Among 15 crystals that contain gallium, the aim is to find one with an effective hole mass of 2.39 mₑ, within 0.09 mₑ, by calculating the effective hole mass with PBEsol in VASP for one candidate after another.

Values of the band gap for all candidates are available from earlier calculations and appear below.

```
candidate	structure	band gap (eV)
Al2GaIn2As5	C2	0.67
Al2GaInSb4	Pmm2	0.44
ScAl3Ga4P8	Fmm2	1.50
Ga4InBN6	Cm	1.40
Al6GaInAs2P6	Cm	1.29
Ga7As3P4	R3m	0.93
LaGaO3	R-3c	3.69
Sc2AlGa3P3N3	Cm	1.30
Al4Ga3InAs2P6	Pm	1.13
ScAl2GaN4	I-4	3.05
YGaO3	R3c	3.79
Ga6Sb2AsP3	P1	0.50
AlGaIn2O6	Pm	1.27
GaIn2AsP2	I-4m2	0.38
Al5GaSb2P4	Cm	0.58
```

The choice is guided by earlier results for crystals that contain gallium: in these, a larger band gap mostly comes with a larger effective hole mass.

First comes Al6GaInAs2P6, with an effective hole mass of 0.27 mₑ. That is too low, so a crystal with a larger band gap comes next: YGaO3, whose band gap is 3.79 eV. It gives 2.41 mₑ. The crystal thus meets the target within the tolerance, and the search ended.